## A target elastic constant C33 among crystals that contain copper

This search goes through 10 crystals that contain copper to find an elastic constant C33 of 200 GPa, within 6 GPa. One candidate is calculated at a time, using PET-OMat-S in UPET. The formation energy of each candidate is known from earlier calculations:

| candidate | structure | formation energy (eV/atom) |
|---|---|---|
| AlInCoCu | P4mm | -0.14 |
| TiTaCuRu | P4mm | -0.26 |
| AlCuRu | I4mm | -0.18 |
| CoCu | P4/nmm | 0.08 |
| SrCaCu2Sb2 | P-3m1 | -0.67 |
| Ti2CuRh | P4/mmm | -0.41 |
| TiVMnCu | P4mm | -0.12 |
| AlCuAg2 | P3m1 | -0.03 |
| CuAgIr | P3m1 | 0.17 |
| SrNiCuAs2 | I-4m2 | -0.58 |

Among crystals that contain copper, a higher formation energy mostly goes with a higher elastic constant C33, according to earlier results. The search uses this as a guide.

1. For a start, AlCuAg2 is taken. Its elastic constant C33 is 167 GPa.
2. Since the value is too low, CoCu is chosen next for its higher formation energy, 0.08 eV/atom. It gives 205 GPa.

That settles it: this is the crystal that was looked for.